# WMoO6 (Pmma): search over biaxial strain in the (100) plane for a target density

Task: find the biaxial strain in the (100) plane at which the density of WMoO6 (Pmma) reached 5.34 g/cm³, within 0.02 g/cm³. Calculations were run with PET-OMat-S in UPET 0.3.1. Settings available for the runs: -2, -1, 0, +1 and +2 %. Nothing in between could be run.

Started at 0 %. Result: 5.45 g/cm³.
Result too high. Because stretching a crystal usually lowers its density, the search moved to +1 %, which returned 5.35 g/cm³.
The result lay within the tolerance, so the search stopped there.